The strain along [001] under uniaxial stress at which the mean nearest-neighbour distance of PdPtSi2 (P2_1/m) equals 2.4409 Å, to within 0.0007 Å, is found by calculations in UPET 0.3.1 with PET-OMat-S. Admissible settings: -1.2, 0, +1.2 and +2.4 %. No intermediate values can be computed.

First run: 0 %, result 2.4387 Å.

With the value too low, the next setting is chosen on the side indicated by physics: stretching a crystal usually moves its atoms apart. This gives +2.4 %, with the result 2.4466 Å.

A straight line through the last two runs reaches the target at about +0.7 %. The nearest available setting is +1.2 %, which gives 2.4422 Å.

Result: no setting is within the tolerance. The target 2.4409 Å is bracketed by the neighbours 0 % and +1.2 %, but both miss it. Closest: +1.2 %, with 2.4422 Å. Linear estimate for the target: about +0.8 %.

The complete sequence of runs is given in the following table.

| strain (%) | mean nearest-neighbour distance (Å) |
|---|---|
| 0 | 2.4387 |
| 2.4 | 2.4466 |
| 1.2 | 2.4422 |